### Target band gap for Si3Ge (P2_1/m) and the pressure that gets there

This search looks for the pressure giving Si3Ge (P2_1/m) a band gap of 0.214 eV, with a tolerance of 0.005 eV. Each run is a PBE calculation in GPAW. For reference, the available settings are 0, 1.5, 3 and 4.5 GPa, and no others.

A first calculation at 3 GPa comes out at 0.248 eV. As the value is too high and a single run gives no direction, the next run is at 1.5 GPa. It comes out at 0.279 eV. The last two runs, joined by a straight line, point to roughly 4.6 GPa. Running at 4.5 GPa, the nearest available, gives 0.216 eV. That is within the tolerance of the target, so the search stops here after three runs.

For the record, every run described above, oldest first:

```
pressure (GPa)  band gap (eV)
3                       0.248
1.5                     0.279
4.5                     0.216
```